This section determines the strain along [0001] under uniaxial stress for which Zn2SeS (R3m) has a band gap of 1.28 eV, with a tolerance of 0.01 eV. The calculations were done with VASP at the PBEsol level. Calculations are available only at the following settings: -1.2, 0, +1.2 and +2.4 %.

Run 1 at 0 % gives 1.42 eV.

The result exceeds the target. A second run at -1.2 %, needed to establish the direction, yields 1.47 eV.

A straight line through the last two points meets the target at about +3.4 %, so the next run is at +2.4 %, the nearest available setting. It gives 1.28 eV.

The deviation from the target is within the tolerance, which ends the search.